Goal: the biaxial strain in the (001) plane at which the mean nearest-neighbour distance of TaAgO3 (cubic perovskite) reaches 2.136 Å, within 0.002 Å. Calculations use CHGNet 0.3.0 in the chgnet package. The available settings are -3, -2, -1 and 0 %. No others can be run.

The search starts at 0 %, which gives 2.166 Å.

The result is too high. From physics, stretching a crystal usually moves its atoms apart. That points to −2 % as the next setting. −2 % gives 2.135 Å.

This lies within the tolerance. The search ends.

Interpolation between the runs puts exactly 2.136 Å at about −1.94 %.